The target was a uniaxial stress of −1.5 GPa for NiCuPd2Sn4 (C2/m), with a tolerance of 0.1 GPa, and the setting to find was the strain along [001] under uniaxial stress. All runs used PBEsol in the unnamed code. The set of settings open to calculation was -2.4, -1.2, +1.2 and +2.4 %, and nothing else.

I started at +2.4 %, which gave 1.4 GPa. The result so far was too high, and more stretching needs more tensile stress. That pointed to −1.2 % as the next setting, which gave −0.8 GPa. A linear estimate from the previous two points gave about −2.3 %. I ran the nearest available setting, −2.4 %, which gave −1.5 GPa. The result was within the tolerance, which ended the search after three runs.